Among 8 crystals of space group Cmmm that contain copper, I looked for one with a density of 9.23 g/cm³ (within 0.20 g/cm³), calculating candidates one by one with PBEsol in CP2K. For guidance, the table gives the known mean atomic mass of every candidate.

| candidate | mean atomic mass (u) |
|---|---|
| Al8CoCuRh2 | 45 |
| Al8CoCuPtRh | 53 |
| NiCu3 | 62 |
| In3Ni2Cu | 88 |
| Cu3Ir | 96 |
| BaCuO2 | 58 |
| CoCu3 | 62 |
| Al8CoCuPt2 | 61 |

Among crystals of space group Cmmm that contain copper, a higher mean atomic mass has generally gone together with a higher density in earlier results. The selection here is guided accordingly. The calculation for Al8CoCuPtRh, the first candidate, gives 5.39 g/cm³. That is too low, so the next candidate should have a higher mean atomic mass: NiCu3, at 62 u. It gave 9.17 g/cm³. This crystal is therefore the one that was sought.